### The lattice parameter a of AlGaSbAs (P3m1) as a function of pressure

Calculations with MACE-MPA-0, performed in MACE, are used to determine the pressure at which the lattice parameter a of AlGaSbAs (P3m1) equals 4.122 Å to within 0.004 Å. Calculations are available only at the following settings: 0, 1, 2 and 4 GPa.

The first run, at 0 GPa, gives 4.209 Å.

So far the value is too high. It is known that pressure usually shortens the lattice parameters. The search therefore moves to 2 GPa, and the result is 4.163 Å.

A straight line through the last two results reaches the target at about 3.8 GPa. The nearest available setting, 4 GPa, gives 4.123 Å.

This value satisfies the tolerance, and the search therefore ends.

The table that follows lists each of the runs described above, ordered as they were performed.

| pressure (GPa) | a (Å) |
|---|---|
| 0 | 4.209 |
| 2 | 4.163 |
| 4 | 4.123 |